### Searching cadmium-doped crystals for a given substitution energy

Among 10 cadmium-doped crystals, one is wanted with a substitution energy of 0.57 eV, give or take 0.04 eV. The substitution energy comes from PET-OMat-S+D3(BJ) calculations in UPET, run for one candidate at a time.

The distance to the site's neighbours of each candidate comes from earlier calculations and is collected in the following table.

```
candidate    crystal structure                                                              defect  mean distance to neighbours (Å)
In4Se3S                   P3m1                                          Cd-doped, cell of 32 atoms                             2.68
Zn2In2S5                   R3m                                          Cd-doped, cell of 36 atoms                             2.51
AlIn5AsP5                 P3m1                                          Cd-doped, cell of 48 atoms                             2.58
Ga3InSe3S                 P3m1  Cd-doped, +2% biaxial strain in the (0001) plane, cell of 32 atoms                             2.62
Ga2In2TeSe3               P3m1                                          Cd-doped, cell of 32 atoms                             2.69
AlSb                      Pa-3                                          Cd-doped, cell of 32 atoms                             2.80
GaIn3Te2Se2               P3m1                                          Cd-doped, cell of 32 atoms                             2.79
BiSb3Te3Se3                 P1                                          Cd-doped, cell of 30 atoms                             2.99
MgGaInO4                   R3m                                          Cd-doped, cell of 28 atoms                             2.30
AlGa5Sb2As4                 Cm                                          Cd-doped, cell of 24 atoms                             2.64
```

Among cadmium-doped crystals, a larger distance to the site's neighbours has mostly gone with a lower substitution energy in earlier results. That is a useful guide for picking the next candidate.

The first candidate is Cd-doped AlGa5Sb2As4, and its substitution energy comes out as 1.04 eV.

Since the result is above the target, a crystal with a larger distance to the site's neighbours comes next. Cd-doped GaIn3Te2Se2, at 2.79 Å, gives 0.51 eV.

To bring the value up, a crystal with a smaller distance to the site's neighbours is needed. Cd-doped Ga2In2TeSe3, with a distance to the site's neighbours of 2.69 Å, gives 0.37 eV.

Cd-doped Ga2In2TeSe3 breaks the rule of thumb, moving away from the target. So the distance to the site's neighbours is only a rough guide, and the search goes on from here. Since the result is below the target, a crystal with a smaller distance to the site's neighbours comes next. Cd-doped In4Se3S, at 2.68 Å, gives 0.58 eV.

This crystal is within the tolerance, and the search is complete.